This entry searches 10 crystals that contain germanium for one with a density of 7.29 g/cm³, allowing 0.10 g/cm³. I calculate candidates in turn with LDA, using SIESTA 5.4.2. The candidates and their known mean atomic masses are:

| candidate | structure | mean atomic mass (u) |
|---|---|---|
| Si3Ge5 | P1 | 55.93 |
| VNi3Si3Ge | Pm | 47.99 |
| MgGeSb2 | R3m | 85.11 |
| ZrGe2 | Cmcm | 78.83 |
| GeSnPb2 | P-4m2 | 151.44 |
| Si8GeC7 | P3m1 | 23.84 |
| GeSnSeS3 | Pm | 61.08 |
| GePbSeC | R3m | 92.70 |
| ZnGe2SnN4 | Cm | 48.17 |
| Ge5Sn2C | P3m1 | 76.57 |

The choice is guided by earlier results for crystals that contain germanium. In these, crystals with a higher mean atomic mass mostly also have a higher density. The calculation for MgGeSb2, the first candidate, gives 4.50 g/cm³. The result is below the target. I turn to a crystal with a higher mean atomic mass, GeSnPb2 (151.44 u), which gives 7.32 g/cm³. With this, the crystal that meets the target of 7.29 g/cm³ is found, and the search ends.